The task is to find the biaxial strain in the (100) plane at which the volume per atom of TaNbO5 (Pmm2) reaches 14.080 Å³, within 0.040 Å³. SevenNet-0 calculations in SevenNet 0.13.0 provide the answer. The setup permits calculations at -2, -1, 0, +1 and +2 % and at no other settings.

The first run, at 0 %, gives 14.415 Å³. The current result is too high, and stretching a crystal usually gives it more volume. The search therefore tries -2 % next and obtains 14.067 Å³.

This meets the target: -2 % gives 14.067 Å³, after two runs. Interpolation places exactly 14.080 Å³ at about -1.93 %.